For ThPd (Pnma), the biaxial strain in the (001) plane that brings the volume per atom to 24.716 Å³ within 0.003 Å³ was sought through calculations with SevenNet-0 in SevenNet. The settings available for the runs are limited to 0, +0.5, +1 and +1.5 %.

At +0.5 %, the first calculation yielded 24.708 Å³.

The result up to this point was too low. This, together with the fact that stretching a crystal usually gives it more volume, led to +1 % being calculated next, and 24.715 Å³ was obtained. As this falls within the tolerance, no further settings were examined.